This problem asks for the strain along [001] under uniaxial stress that brings the maximum zone-centre phonon frequency without LO shift of RuAsP (Pmn2_1) to 447.2 cm⁻¹, within 0.7 cm⁻¹. Each run is a PET-MAD-S 1.6+D3(BJ) calculation in UPET. A run may be performed at each of the settings -2.25, -1.5, -0.75 and 0 %, but at no other setting.

Starting at 0 %, the calculation gives 438.6 cm⁻¹. The first run, at the extreme setting, gave a value that was too low, which leaves only one direction open. The run at -0.75 % comes next and yields 442.6 cm⁻¹. A straight line through the last two runs reaches the target at about -1.61 %. The nearest available setting is -1.5 %, which gives 447.6 cm⁻¹. The result agrees with the target of 447.2 cm⁻¹ within the tolerance, so the search is complete after three runs.